Which of the crystals that contain zinc has the wanted band gap

This search looks among 8 crystals that contain zinc for one with a band gap of 1.87 eV, within 0.09 eV. Candidates are calculated one by one with B3LYP in the unnamed code. The structures used here were relaxed with r2SCAN before these calculations were made. The mean atomic mass is known for all candidates. It is listed below.

| candidate | mean atomic mass (u) |
|---|---|
| Li2ZnSiS4 (Pmn2_1) | 29 |
| ZnCu2SiS4 (Pmn2_1) | 44 |
| MgZn4O5 (I4/mmm) | 37 |
| TiZnO3 (R-3) | 32 |
| ZnAg2SiS4 (Pmn2_1) | 55 |
| ZnAu2SiS4 (Pmn2_1) | 77 |
| Zn3Cd2Te3Se2 (Cm) | 96 |
| BaZnF4 (Cmc2_1) | 46 |

Earlier results for crystals that contain zinc show a trend. Those with a higher mean atomic mass mostly have a smaller band gap. We use this to guide the choice. For Li2ZnSiS4, the first candidate, the calculated band gap is 4.46 eV. Too high. A crystal with a higher mean atomic mass is next. ZnAg2SiS4 has 55 u and gives 2.87 eV. By a linear estimate, the target needs a mean atomic mass of about 71 u. Among the remaining crystals, ZnAu2SiS4 is closest at 77 u. Its result is 2.76 eV. The result is above the target. The next choice is Zn3Cd2Te3Se2, with a higher mean atomic mass of 96 u. It gives 1.86 eV. This crystal meets the target. The search took four runs.